# Matching a required effective electron mass within crystals that contain bromine

Among 11 crystals that contain bromine, one with an effective electron mass of 0.19 mₑ, within 0.02 mₑ, is sought. Calculations use PBEsol in VASP 6.6.1, one candidate per run. The crystal structures were relaxed beforehand with a different method, PBE.

For each candidate, band gap is already available from earlier calculations:

<table>
<tr><th>candidate</th><th>band gap (eV)</th></tr>
<tr><td>InCd2SbS4Br2 (Cm)</td><td>1.239</td></tr>
<tr><td>KNaBr2F8 (I422)</td><td>2.929</td></tr>
<tr><td>Cs2Au2IBr5 (Fmm2)</td><td>0.672</td></tr>
<tr><td>Cs2BrCl (P4mm)</td><td>4.222</td></tr>
<tr><td>Cd3Br4F2 (I4/mmm)</td><td>1.568</td></tr>
<tr><td>Ca3Br4F2 (I4/mmm)</td><td>4.066</td></tr>
<tr><td>Cs2Sn4Br5Cl5 (Cm)</td><td>2.874</td></tr>
<tr><td>In3I2Br (P-6m2)</td><td>0.983</td></tr>
<tr><td>Li4AgBr5 (I4/mmm)</td><td>1.490</td></tr>
<tr><td>Cs2Pb2Br3Cl3 (P-4m2)</td><td>1.845</td></tr>
<tr><td>In2CuSe3Br (P1)</td><td>0.508</td></tr>
</table>

Guide for crystals that contain bromine: a larger band gap mostly means a larger effective electron mass, according to earlier results.

Cs2Sn4Br5Cl5 is calculated first. Its effective electron mass is 0.63 mₑ.

To bring the value down, a crystal with a smaller band gap is taken: In3I2Br, at 0.983 eV. Its result is 0.20 mₑ.

This crystal satisfies the requirement, so no further candidates are checked. Total: two runs.